### The band gap of crystals that contain lanthanum: a targeted search

The target is a band gap of 3.2 eV, within 0.1 eV, among 10 crystals that contain lanthanum. The band gap is obtained for one candidate at a time from HSE06 calculations in VASP 6.6.1. The calculations were performed on structures relaxed beforehand with PBEsol. Prior to the search, the mean atomic mass of each candidate is known. These values are given below.

| candidate | mean atomic mass (u) |
|---|---|
| Ba2LaTaO6 (Pmm2) | 69 |
| La2LuScO6 (P-6m2) | 59 |
| LaGaO3 (cubic perovskite) | 51 |
| La2CuAuSe4 (Pma2) | 107 |
| La8SeS7O4 (P1) | 74 |
| LaLuF6 (P2/m) | 53 |
| LaLu4Y3O12 (Pm) | 65 |
| LaYSc2O6 (R3) | 41 |
| LaAlO3 (P6_3/mmc) | 43 |
| LaScHf2O7 (C2/c) | 59 |

Earlier results for crystals that contain lanthanum show that those with a higher mean atomic mass mostly have a smaller band gap. This guides the choice of candidates. The first candidate is LaAlO3, whose band gap comes out as 5.1 eV. The result lies above the target. Moving to a higher mean atomic mass, the next candidate is La2LuScO6, at 59 u, and it gives 4.9 eV. This is too high, so a crystal with a higher mean atomic mass is taken next: La8SeS7O4, whose mean atomic mass is 74 u. It gives 3.1 eV. This crystal is therefore the one sought, and the search ends.